### Identifying a crystal with a specified ionisation energy among films with (001) faces

The aim of this search is to find which of 16 films with (001) faces has an ionisation energy of 7.84 eV, within 0.10 eV. The ionisation energy is calculated for one candidate at a time with HSE06 in VASP 6.6.1. The geometries were not relaxed in the present calculations. They had been relaxed earlier with r2SCAN. For each candidate, the band gap has been determined in earlier calculations. These values are as follows.

<table>
<tr><th>candidate</th><th>crystal structure</th><th>film</th><th>band gap (eV)</th></tr>
<tr><td>Ta2CoO6(001)</td><td>P4_2/mnm</td><td>9.0 Å</td><td>3.5</td></tr>
<tr><td>SiSn(001)</td><td>Pmma</td><td>18.3 Å, H-capped</td><td>0.7</td></tr>
<tr><td>GaInS3(001)</td><td>C2/m</td><td>14.0 Å</td><td>0.8</td></tr>
<tr><td>ZrTiO4(001)</td><td>C2/m</td><td>21.7 Å</td><td>4.1</td></tr>
<tr><td>NaI(001)</td><td>rock salt</td><td>12.8 Å</td><td>4.8</td></tr>
<tr><td>ThGeO4(001)</td><td>I4_1/a</td><td>8.6 Å</td><td>5.6</td></tr>
<tr><td>PbSe(001)</td><td>rock salt</td><td>12.5 Å</td><td>1.6</td></tr>
<tr><td>MgH2(001)</td><td>rutile</td><td>9.0 Å</td><td>4.5</td></tr>
<tr><td>Cu2S(001)</td><td>P4_32_12</td><td>10.4 Å</td><td>2.2</td></tr>
<tr><td>ZrO2(001)</td><td>P4_2/mnm</td><td>8.1 Å</td><td>4.6</td></tr>
<tr><td>ScNbO4(001)</td><td>P2/c</td><td>7.6 Å</td><td>4.3</td></tr>
<tr><td>Pb3Se2S(001)</td><td>Immm</td><td>19.2 Å</td><td>0.8</td></tr>
<tr><td>GaAs(001)</td><td>Pa-3</td><td>6.9 Å</td><td>2.0</td></tr>
<tr><td>CdSb(001)</td><td>Pbca</td><td>8.5 Å</td><td>1.4</td></tr>
<tr><td>PbS(001)</td><td>rock salt</td><td>14.9 Å</td><td>1.4</td></tr>
<tr><td>PbO2(001)</td><td>rutile</td><td>8.5 Å</td><td>1.0</td></tr>
</table>

Among films with (001) faces, earlier results indicate that a larger band gap mostly goes with a higher ionisation energy. The selection of candidates is guided accordingly.

The search started from Ta2CoO6(001), for which the calculated ionisation energy is 7.40 eV. Because the result is too low, a candidate with a larger band gap followed, namely ScNbO4(001) with 4.3 eV. The calculated value is 7.50 eV. The result lies below the target. Accordingly, NaI(001) was selected, whose band gap of 4.8 eV is larger. Its calculation yielded 6.69 eV. Against expectation, the value for NaI(001) lies further from the target, so the band gap cannot account for everything. The search is continued nonetheless. Since the value falls short of the target, the next candidate was chosen with a larger band gap. This is ThGeO4(001), at 5.6 eV, and the result was 7.85 eV. The result matches the target of 7.84 eV, so this is the crystal that was looked for.